A search among crystals of three elements for a prescribed transverse speed of sound

Sequential PET-OMat-S calculations in UPET are used to identify, among 11 crystals of three elements, a crystal with a transverse speed of sound of 1.771 km/s within 0.080 km/s. From earlier calculations, the candidates have the following volumes per atom:

| candidate | structure | volume per atom (Å³) |
|---|---|---|
| HfVO4 | I4_1md | 11.525 |
| NiCuTe2 | P-3m1 | 19.592 |
| TiNbCo4 | R-3m | 12.446 |
| Pb5SeS4 | Immm | 27.668 |
| TiMnRh2 | Heusler | 14.484 |
| Al2CuPt | P4/mmm | 14.085 |
| NiHS2 | Cmcm | 14.332 |
| Al2CoNi | Pmm2 | 12.398 |
| NiAuPd2 | P3m1 | 15.005 |
| HfTiN2 | C2/m | 10.774 |
| ZnSnAs2 | I-42d | 26.339 |

Candidates are ordered using a trend found earlier for crystals of three elements, in which a larger volume per atom mostly goes with a lower transverse speed of sound. For NiCuTe2, the first candidate, the calculated transverse speed of sound is 1.652 km/s. The last value lies below the target. Moving to a smaller volume per atom, NiAuPd2 (15.005 Å³) is calculated, and 1.804 km/s is obtained. The crystal therefore matches the target of 1.771 km/s within tolerance, after two runs.